I search 9 crystals that contain magnesium for a band gap of 3.681 eV, within 0.070 eV, calculating each candidate in turn with rev-vdW-DF2 in CP2K 2026.2.

From earlier calculations I already have the mean nearest-neighbour distance for every candidate:

| candidate | mean nearest-neighbour distance (Å) |
|---|---|
| BaMg2Bi2 (P-3m1) | 3.13 |
| Mg2CdS3 (I-4m2) | 2.49 |
| LiMgP (half-Heusler) | 2.60 |
| MgH2 (rutile) | 1.94 |
| SrMgSe2 (P4/mmm) | 3.00 |
| MgSc4ZnSe8 (F-43m) | 2.58 |
| MgZnSe2 (P-4m2) | 2.52 |
| BaMg2Sb2 (P-3m1) | 3.05 |
| Mg2Sn2TeSe2S (Pmmm) | 2.90 |

For crystals that contain magnesium, earlier results link a larger mean nearest-neighbour distance to a lower value of band gap in most cases. I pick candidates with this in mind. My first run is for SrMgSe2, and the result is 0.602 eV. The result is below the target. Next is MgH2, with a smaller mean nearest-neighbour distance of 1.94 Å, which gives 3.711 eV. The result lies within the tolerance, so this crystal is the one sought.